Target: a lattice parameter c of 24.008 Å for Nb4AlC3 (P6_3/mmc), within 0.020 Å. The setting varied is pressure, and each run uses PBEsol in VASP 6.6.1. Calculations are restricted to 0, 2, 4 and 8 GPa, with no values in between.

The first run, at 0 GPa, gives 24.125 Å. Current value: too high. As pressure usually shortens the lattice parameters, the search turns to 4 GPa, which returns 23.962 Å. The straight line through the two most recent runs meets the target at about 2.9 GPa. At 2 GPa, the nearest setting, the result is 24.042 Å. The search ends without a match. The target of 24.008 Å falls between the results for neighbouring settings 2 GPa and 4 GPa, yet both miss the tolerance. 2 GPa comes closest, with 24.042 Å, and linear interpolation puts the target near 2.9 GPa.